### Locating the share of Na replaced by Li at which Na3Sb (P6_3/mmc) reaches a target lattice parameter a

We search for the share of Na replaced by Li at which the lattice parameter a of Na3Sb (P6_3/mmc) reaches 5.32 Å within 0.03 Å, using PET-OMAD-S calculations in UPET. The available settings are limited to 0, 33.3, 50, 83.3 and 100 %.

Our starting point is 50 %, with a result of 5.02 Å.
The result lies below the target, so we probe 100 % to see which way the value moves. This run gives 4.64 Å.
A straight line through the last two runs reaches the target at about 11 %. The nearest available setting is 0 %, which gives 5.32 Å.
The result meets the target of 5.32 Å within the tolerance, so the search stops after three runs.